Finding the share of S replaced by Te that gives SnPb3S4 (P4/mmm) the wanted density

We want the share of S replaced by Te at which SnPb3S4 (P4/mmm) has a density of 7.5 g/cm³, to within 0.1 g/cm³. To find it we run MACE-MPA-0 in MACE at several settings. The setup allows runs at 0, 25, 50, 75 and 100 % and at nothing in between.

At 50 % the result is 7.1 g/cm³. That is too low, and a single run does not tell us which way to go, so we make a second run at 25 %. It gives 7.0 g/cm³. Since the last step took us further off, the next setting is 75 %, on the opposite side. It yields 7.2 g/cm³. Going further in the same direction, we run at 100 % and obtain 7.5 g/cm³. This is within the tolerance, and the search is complete after four runs.